At which biaxial strain in the (010) plane does the volume per atom of CoNi2PtSi2Ge2 (Pm) reach 13.586 Å³, within 0.005 Å³? Calculations with PET-OMat-S in UPET 0.3.1 answer this. The search is limited to the settings -1.5, -1, -0.5 and 0 %, since runs are possible there and nowhere else.

At 0 %, the first value is 13.619 Å³. So far the result is too high. It is known that stretching a crystal usually gives it more volume. This points to -1 % as the next setting, which gives 13.556 Å³. A straight line through the last two points crosses the target at about -0.52 %. Of the available settings, -0.5 % is nearest. It gives 13.585 Å³. This is within the tolerance. The search is complete.